One at a time, 13 crystals of space group Fm-3m are calculated with PBEsol in GPAW until one shows a maximum zone-centre phonon frequency without LO shift of 809.0 cm⁻¹, within 30.0 cm⁻¹.

Values of the bulk modulus for all candidates are available from earlier calculations and appear below.

```
candidate  bulk modulus (GPa)
CaMnF6                   63.5
Ba2TiPbO6               149.0
SrTi2PbO6               188.6
La2MnGa6                 83.4
In2SnF6                  19.5
K3Sb                     14.2
Na3Bi                    20.6
Cs2GaAgF6                52.3
K2NbBiO6                149.2
Ba2HgTeO6               120.2
Fe3Sn                   172.1
K2NbSbO6                176.4
Ba2ZnTeO6               132.1
```

Among crystals of space group Fm-3m, a higher bulk modulus has mostly gone with a higher maximum zone-centre phonon frequency without LO shift in earlier results, and this guides the search. The first candidate is Fe3Sn, and its maximum zone-centre phonon frequency without LO shift comes out as 256.4 cm⁻¹. With the result below the target, SrTi2PbO6 is chosen for its higher bulk modulus of 188.6 GPa. It gives 818.1 cm⁻¹. Since this is within the tolerance of the target value, this crystal is the one that was looked for, found after two runs.